Goal: one of 12 crystals that contain molybdenum with a transverse speed of sound of 1.920 km/s, within 0.060 km/s. Candidates are calculated singly with EAM in LAMMPS 22 Jul 2025.

The table gives the mean nearest-neighbour distance of each candidate, taken from earlier calculations.

| candidate | mean nearest-neighbour distance (Å) |
|---|---|
| TaW2Mo (C2/c) | 2.7630 |
| Ta4Co2WMo (P4/nmm) | 2.7397 |
| Ta5Mo (Cmmm) | 2.8155 |
| Ta4Co2WMo (P4/mmm) | 2.7435 |
| AgPtMo6 (Pm-3) | 2.6015 |
| WMo3 (Fm-3m) | 2.7355 |
| W5Mo3 (P2) | 2.7361 |
| Au5Mo (P-3m1) | 2.7715 |
| CoMo15 (Pm-3m) | 2.7062 |
| Ta3Mo (Fm-3m) | 2.8209 |
| TiMo3 (P4/mmm) | 2.7403 |
| TiMo3 (Cmmm) | 2.7187 |

In earlier results for crystals that contain molybdenum, the transverse speed of sound mostly went down when the mean nearest-neighbour distance went up. This guides the search.

The first candidate is Au5Mo, with a transverse speed of sound of 1.211 km/s. Since this falls short, the next candidate should have a smaller mean nearest-neighbour distance. I choose CoMo15, at 2.7062 Å, and get 3.405 km/s. Drawing a straight line through the last two points, I expect the target near a mean nearest-neighbour distance of 2.7504 Å. I take Ta4Co2WMo (P4/mmm), at 2.7435 Å the nearest one left, and get 1.881 km/s. This crystal meets the target, and I end the search.